**Locating the share of Ti replaced by Sn at which TiO2 (I4_1/amd) reaches a set density**

The question for TiO2 (I4_1/amd) is which share of Ti replaced by Sn gives a density of 4.846 g/cm³ within 0.100 g/cm³. Runs with r2SCAN+D3(BJ)-ATM in the unnamed plane-wave code settle it. The setting can take the values 0, 25, 50, 75 and 100 %, and runs at intermediate settings are not possible.

Starting from 100 %, the calculation returns 6.166 g/cm³.
Run one was made at the edge of the available settings. Its value was too high, which leaves settings on one side only. Setting 50 % comes next and gives 5.085 g/cm³.
The change was in the right direction but too small. The next run, at 25 %, yields 4.516 g/cm³.
The search ends without a match. Settings 25 % and 50 % are neighbours, and their results enclose 4.846 g/cm³, yet both fall outside the tolerance. Closest is 50 % at 5.085 g/cm³. Linear interpolation puts the target near 39 %.